# Searching sheets that contain cadmium for a crystal with a wanted effective electron mass

We search 11 sheets that contain cadmium for one with an effective electron mass of 0.29 mₑ (to within 0.02 mₑ), calculating candidates one by one with PBE+D3(BJ) in VASP 6.6.1.

Earlier calculations give the band gap of each candidate, listed below.

```json
[
  {"candidate": "MgCdH4O4", "form": "single layer", "band gap (eV)": 2.55},
  {"candidate": "CdH2O2", "form": "4 layers", "band gap (eV)": 1.80},
  {"candidate": "CdSnS2", "form": "single layer", "band gap (eV)": 0.91},
  {"candidate": "CdI2", "form": "2 layers", "band gap (eV)": 2.34},
  {"candidate": "ZnCd3Se4", "form": "5 layers", "band gap (eV)": 0.93},
  {"candidate": "CdCl2", "form": "5 layers", "band gap (eV)": 3.55},
  {"candidate": "ZnCd2Cl6", "form": "2 layers", "band gap (eV)": 3.84},
  {"candidate": "Cd3HgBr3Cl5", "form": "single layer", "band gap (eV)": 2.70},
  {"candidate": "MgCd2Cl6", "form": "3 layers", "band gap (eV)": 3.87},
  {"candidate": "Cd2SbPS6", "form": "single layer", "band gap (eV)": 1.52},
  {"candidate": "CdMoTeO6", "form": "2 layers", "band gap (eV)": 3.11}
]
```

Among sheets that contain cadmium, a larger band gap has mostly gone with a larger effective electron mass in earlier results. We use this to pick candidates. We start with MgCd2Cl6, which gives 0.41 mₑ. To bring the value down, the search moves to a smaller band gap and takes CdCl2 (3.55 eV), which gives 0.38 mₑ. Fitting a straight line to the last two results gives a band gap near 2.59 eV. Running MgCdH4O4, at 2.55 eV, yields 0.53 mₑ. The result for MgCdH4O4 breaks the rule of thumb, a reminder that the band gap is not the only factor. The search continues. To bring the value down, the search moves to a smaller band gap and takes Cd2SbPS6 (1.52 eV), which gives 0.22 mₑ. The last two results point, on a straight line, to a band gap of about 1.75 eV. The nearest remaining crystal is CdH2O2, with 1.80 eV, giving 0.29 mₑ. With this result the crystal meets the target of 0.29 mₑ, and we stop after five runs.